This workflow searches for the pressure that brings the effective electron mass of SiS2 (I-42d) to 0.514 mₑ (tolerance 0.006 mₑ). Each run is an MS1 calculation in VASP. The permitted settings are fixed at 0, 1.5, 3 and 6 GPa, and no other values can be requested.

The first run, at 0 GPa, gives 0.558 mₑ. The first run used a setting at the end of the available range, and its result was too high. Only settings on one side therefore remain, and the next to try is 1.5 GPa, which gives 0.511 mₑ. This lies within the tolerance, so the search ends. Between the runs made, the value of 0.514 mₑ itself would be reached at approximately 1.40 GPa.